This entry records a search for the biaxial strain in the (001) plane at which AlP (zinc blende) attains a volume per atom of 19.4 Å³ to within 0.1 Å³, using SCAN in VASP. For this question the available runs cover -4.5, -3, -1.5 and 0 % only.

The search begins at 0 %, where the result is 20.4 Å³. So far the result is too high. It is known that stretching a crystal usually gives it more volume, so -3 % is the natural next step, and it gives 19.8 Å³. Taking a straight line through the previous two runs, the target falls at about -5.0 %, and the closest setting that can be used, -4.5 %, produces 19.4 Å³. With this the result falls inside the tolerance, so no further runs are needed.